# Looking through cadmium-doped crystals for the change in volume per atom we are after

Take 10 cadmium-doped crystals. We look for a change in volume per atom of 1.04 %, with a tolerance of 0.10 %. We calculate one crystal after another with PET-OMat-S in UPET. First, the known values. Earlier calculations give each candidate's distance to the site's neighbours, as listed here.

```
candidate   crystal structure                      defect  mean distance to neighbours (Å)
AgInTe2                 I-42d  Cd-doped, cell of 32 atoms                             2.86
Al6Ag                     R-3  Cd-doped, cell of 28 atoms                             2.93
SiC               zinc blende  Cd-doped, cell of 54 atoms                             2.16
B6Sb5N                   P31m  Cd-doped, cell of 36 atoms                             2.11
V3Au                    Pm-3n  Cd-doped, cell of 32 atoms                             2.76
AlIn5P6                 P-4m2  Cd-doped, cell of 48 atoms                             2.57
AlGa2InSb4               Pmm2  Cd-doped, cell of 32 atoms                             2.81
Ti3NiCu2S8               R-3m  Cd-doped, cell of 28 atoms                             2.46
Hg3Te2S                  P3m1  Cd-doped, cell of 24 atoms                             2.84
Sc2Si2O7                Fd-3m  Cd-doped, cell of 44 atoms                             2.17
```

Here is a rule of thumb for cadmium-doped crystals. When the distance to the site's neighbours is larger, the change in volume per atom is mostly smaller. Earlier results support this, and we use it to choose.

1. The search begins with Cd-doped AlGa2InSb4. Its change in volume per atom is 0.83 %.
2. Too low. We move to Cd-doped V3Au, whose distance to the site's neighbours is smaller at 2.76 Å. That gives 0.58 %.
3. With Cd-doped V3Au, we got further from the target. The rule of thumb did not hold here. The distance to the site's neighbours clearly is not the whole story. We fell short. So we pick Cd-doped AlIn5P6, which has a smaller distance to the site's neighbours of 2.57 Å. The result is 1.04 %.

That is close enough to the target. This crystal is the one, and it took three runs to find.